The volume per atom of Hg (P6/mmm) should come to 24.149 Å³, within 0.020 Å³. The biaxial strain in the (11-20) plane that achieves this is sought with PBEsol in VASP 6.6.1. At -1.5, -1, -0.5 and 0 % a run is possible, and at no other setting.

At 0 %, the first result is 24.384 Å³. Because stretching a crystal usually gives it more volume, a value that is too high calls for a move toward -0.5 %. There the result is 24.262 Å³. The last two results, joined by a straight line, point to about -0.96 %. At -1 %, the closest setting, the value is 24.141 Å³. Here the search ends, since the result is within the tolerance.